**Looking through crystals of two elements for a target density**

Among 11 crystals of two elements, one with a density of 12.8 g/cm³, within 0.5 g/cm³, is wanted. The calculations are done with PBEsol in VASP, candidate by candidate.

Before the search begins, the mean atomic mass is known for every candidate. The table lists these values.

| candidate | structure | mean atomic mass (u) |
|---|---|---|
| PtSe | rock salt | 137.03 |
| K3Ba | Fm-3m | 63.66 |
| Si3Ge5 | Cmm2 | 55.93 |
| YN | rock salt | 51.46 |
| RuTe | zinc blende | 114.33 |
| ClO | CsCl type | 25.72 |
| Cd3Ir | Cu3Au type | 132.36 |
| Li2O | Pn-3m | 9.96 |
| Ge8S7 | P1 | 53.70 |
| HfW2 | cubic Laves | 182.06 |
| C3N4 | P-43m | 13.15 |

The choice of candidate is guided by earlier results for crystals of two elements, in which a higher mean atomic mass mostly came with a higher density.

1. The search starts with C3N4, which gives 3.8 g/cm³.
2. That is too low. Moving to a higher mean atomic mass, we take RuTe, whose mean atomic mass is 114.33 u. Its result is 7.7 g/cm³.
3. Since the result is below the target, we look for a higher mean atomic mass. PtSe, at 137.03 u, gives 12.8 g/cm³.

Since this is close enough to 12.8 g/cm³, we have found the crystal and stop here after three runs.